Here we search for the share of O replaced by Se that gives SrO (rock salt) a maximum zone-centre vibration frequency of 300 cm⁻¹, within 4 cm⁻¹. Each run is a calculation with PBEsol in VASP 6.6.1. We can only run the calculations at the following settings: 0, 25, 50, 75 and 100 %. Values in between are not available.

We start at 50 % and get 230 cm⁻¹.

Too low. To see which way the value moves, we need a second run, this time at 25 %. It gives 289 cm⁻¹.

Good direction, but not enough. We try 0 %, further on, which gives 309 cm⁻¹.

No setting hits the target of 300 cm⁻¹. It falls between the results for 0 % and 25 %, which sit next to each other, yet both miss by more than the tolerance. The nearest result comes from 0 %: 309 cm⁻¹. Drawing a straight line between the two gives an estimate of about 11 %.